**Adjusting the biaxial strain in the (0001) plane to reach a set density in Zr2Hf2Ti3N7 (R3m)**

Using LDA in VASP, we determined the biaxial strain in the (0001) plane required for the density of Zr2Hf2Ti3N7 (R3m) to equal 8.738 g/cm³ within 0.010 g/cm³. Runs are available at -0.75, 0, +0.75 and +1.5 % and at no other settings.

An initial calculation at 0 % returned 8.886 g/cm³. The current result was too high, and given that stretching a crystal usually lowers its density, the appropriate next setting was +0.75 %. This run returned 8.809 g/cm³. A straight line through the last two points reaches the target at about +1.44 %. The nearest available setting is +1.5 %, which gave 8.735 g/cm³. The result is within the tolerance, and no further runs were needed. In total the search took three runs.